This entry searches 12 crystals of space group R3m that contain nitrogen for one with a density of 14.6 g/cm³, allowing 0.3 g/cm³. I calculate candidates in turn with PBEsol, using the unnamed code. Here is the mean atomic mass of each candidate, known beforehand.

```
candidate   mean atomic mass (u)
Ti2AlN                      34.2
GaInN2                      53.1
HfTi3CN3                    47.0
HfTi2Cr2N5                  44.8
GaInAsN                     68.4
Zr3CN                       59.9
TaNbCN                      75.0
Ti2CN                       30.4
ZrTaCN                      74.5
Y2AlGaN4                    41.3
Ga4As2PN                    59.2
RuWN                        99.6
```

For crystals of space group R3m that contain nitrogen, earlier results suggest that a higher mean atomic mass mostly goes with a higher density, and the choice of candidates follows this.

I start with ZrTaCN, which gives 10.8 g/cm³. Below target. The next choice is RuWN, with a higher mean atomic mass of 99.6 u, giving 14.5 g/cm³. That matches the target of 14.6 g/cm³, and the search stops after two runs.